**Screening films that contain arsenic by electron affinity**

Which of 14 films that contain arsenic had an electron affinity of 4.45 eV, within 0.05 eV? We calculated one candidate after another with r2SCAN in GPAW 26.7.0. From earlier calculations, the candidates had the following values of band gap:

```
candidate         crystal structure    film  band gap (eV)
Al2In3As3P2(010)                 Cm   4.1 Å          2.137
Tl3AsSe3(11-20)                 R3m   9.8 Å          1.478
Al4SbAs3(010)                    Cm   6.2 Å          0.515
GaAlAs2(11-20)                 P3m1  16.0 Å          1.486
In2SbAs(11-20)                 P3m1   6.7 Å          0.986
GaInAs2(11-20)                 P3m1   6.2 Å          1.131
In3As2P(100)                  I-4m2   6.4 Å          0.745
GaIn2SbAs2(010)                  Cm   6.4 Å          0.561
Al3BiSbAs(11-20)               P3m1   8.6 Å          1.006
Al2AsN(010)                      Cm   8.9 Å          0.879
AlIn2SbAs2(100)                Imm2   6.4 Å          0.533
AlGa4As5(100)                  Imm2   6.0 Å          0.579
Al2InBi2As(010)                  Cm   8.9 Å          0.980
Al2GaSb2As(010)                Imm2  12.7 Å          0.761
```

Among films that contain arsenic, earlier results had shown that the electron affinity was mostly smaller where the band gap was larger. We used this to pick candidates.

The search began with GaAlAs2(11-20), at 3.90 eV. Too low: the next choice was Al2InBi2As(010), whose band gap was smaller at 0.980 eV. The result was 3.72 eV. The step to Al2InBi2As(010) led away from the target, against expectation, so the band gap did not tell the whole story. The search continued. Since the result was too low, we chose Al4SbAs3(010), with a smaller band gap of 0.515 eV. It gave 4.96 eV. The linear estimate pointed to a band gap of about 0.706 eV. Among the remaining candidates, In3As2P(100) was nearest with 0.745 eV, and it gave 4.45 eV. After four runs, In3As2P(100) gave 4.45 eV and met the target.